Which pressure gives LaCoO3 (cubic perovskite) a volume per atom of 11.50 Å³, to within 0.03 Å³? Calculations with MACE-MPA-0 in MACE are used to find out. Consider only 0, 2.5, 5, 7.5 and 10 GPa, since runs at any other setting are not possible here.

At 0 GPa, the calculation yields 11.70 Å³.

The value so far is too high. Since pressure lowers the volume per atom, the next setting is 5 GPa. It gives 11.32 Å³.

The line through the two most recent results meets the target at roughly 2.6 GPa. Rounded to an available setting, this is 2.5 GPa, giving 11.50 Å³.

Since this agrees with the target 11.50 Å³ within the tolerance, the search stops here.